## Screening crystals of space group I-42d that contain tellurium by band gap

I am looking for a crystal among 11 crystals of space group I-42d that contain tellurium whose band gap is 0.979 eV, within 0.090 eV. Each candidate is calculated in turn with HSE06 in the unnamed code. Structural relaxation was done beforehand with r2SCAN.

For all candidates the mean atomic mass is known in advance:

```
candidate,mean atomic mass (u)
Hg2TeSe,151.9
Lu2SnTe,149.1
Tl2GeTe,152.2
In2GeTe,107.5
Cd2TeSe,107.8
InCuTe2,108.4
GaAgTe2,108.2
Mg2TeSe,63.8
Zn2TeSe,84.3
AlAgTe2,97.5
In2SnTe,119.0
```

Earlier results for crystals of space group I-42d that contain tellurium show that those with a higher mean atomic mass mostly have a smaller band gap. This guides the choice of the next candidate.

First candidate: AlAgTe2, with a band gap of 2.071 eV.

Above target. The next choice is In2SnTe, with a higher mean atomic mass of 119.0 u, giving 0.250 eV.

A straight line through the last two results puts the target at a mean atomic mass of about 110.4 u. Of those left, InCuTe2 comes nearest (108.4 u). It gives 0.976 eV.

That matches the target of 0.979 eV, and the search stops after three runs.